### Finding the pressure at which Ta2Nb3N5 (R-3m) reaches a wanted density

Using UPET with PET-MAD-S 1.6, we search for the pressure at which the density of Ta2Nb3N5 (R-3m) equals 11.127 g/cm³, allowing 0.040 g/cm³. Runs can be performed at 0, 5, 10 and 20 GPa, but not at any intermediate setting.

The first calculation, at 10 GPa, yields 11.353 g/cm³. The value we have is too high, and pressure raises the density. This places the next run at 5 GPa, which returns 11.148 g/cm³. This matches the target of 11.127 g/cm³ within the tolerance, so the search ends.